Among 16 crystals of three elements, we seek one with a Debye temperature of 396.95 K within 20.00 K. The calculations use PET-OMat-S as implemented in UPET, one candidate at a time. The table below lists the known mean atomic mass of each candidate.

| candidate | mean atomic mass (u) |
|---|---|
| Co2AsP (P-6m2) | 55.9 |
| AlGa5As6 (Cm) | 68.8 |
| Co2CuPt (Pmmm) | 94.1 |
| Ni3AgN (Pm-3m) | 59.6 |
| TiTaAl4 (P2/m) | 56.1 |
| TaW2Ge6 (C222) | 109.4 |
| Ni7IrSi4 (P-3m1) | 59.6 |
| SrCaS2 (P4/mmm) | 48.0 |
| Y2Sc3N5 (R-3m) | 38.3 |
| ZrSi5N8 (R-3m) | 24.6 |
| MnGaCo2 (Heusler) | 60.6 |
| Al2NiAg (P-6m2) | 55.1 |
| Al3PtRu2 (P4/mmm) | 79.7 |
| AlGa5Bi6 (Cm) | 135.8 |
| TaFe2B4 (Immm) | 48.0 |
| TaNb3Co8 (R3m) | 77.6 |

Among crystals of three elements, those with a higher mean atomic mass mostly have a lower Debye temperature, according to earlier results. The search uses this trend.

The first candidate is AlGa5As6. Its Debye temperature comes out as 326.93 K. The value lies below the target, so we move to a lower mean atomic mass. Ni3AgN has 59.6 u and gives 399.72 K. It matches 396.95 K within the tolerance. The search ends after two runs.